Finding the share of Nb replaced by V at which Nb6CoRh (Pm-3) reaches a target volume per atom

Exercise: at which share of Nb replaced by V does the volume per atom of Nb6CoRh (Pm-3) reach 13.51 Å³, within 0.20 Å³? Calculations with r2SCAN in the unnamed plane-wave code answer this. The available settings are limited to 0, 16.7, 50, 83.3 and 100 %.

We begin at 16.7 % and obtain 16.03 Å³. One run above the target fixes no direction, so a second is made at 0 %, giving 16.62 Å³. Drawing a straight line through the last two points puts the target near 88 %. We run the nearest setting, 83.3 %, and get 13.52 Å³. Close enough to 13.51 Å³, within the tolerance. Done.